At which biaxial strain in the (001) plane does the mean nearest-neighbour distance of Sr2TiNbO6 (P4/mmm) reach 2.143 Å, to within 0.001 Å? Calculations with PET-OMat-S in UPET are used to find out. The choice of settings is limited to -3, -2, -1 and 0 %, and no further values can be calculated.

The search starts at 0 %. The result there is 2.151 Å.

So far the result is too high. Given that stretching a crystal usually moves its atoms apart, the setting on the side indicated is -2 %, and it yields 2.132 Å.

Drawing a straight line through the last two results, we expect the target at about -0.8 %. The nearest setting we can use is -1 %. It gives 2.143 Å.

The value lies inside the tolerance, so the search finishes with three runs.